# A search over the biaxial strain in the (010) plane for a target mean nearest-neighbour distance of CaSO4 (Cmcm)

I ask at which biaxial strain in the (010) plane the mean nearest-neighbour distance of CaSO4 (Cmcm) reaches 1.6151 Å, within 0.0010 Å, and answer this with PET-MAD-S 1.6 calculations in UPET. Calculations were feasible at -4.5, -3, -1.5 and 0 % and at no other setting.

The initial run at -3 % gives a value of 1.6067 Å. At this point my result was too low. It is known that stretching a crystal usually moves its atoms apart, so the next setting I chose was 0 %, and it yielded 1.6242 Å. A linear estimate from the last two points gives about -1.6 %. I therefore run at -1.5 %, the nearest available setting, and get 1.6153 Å. This matches the target of 1.6151 Å within the tolerance, so I stopped the search after three runs.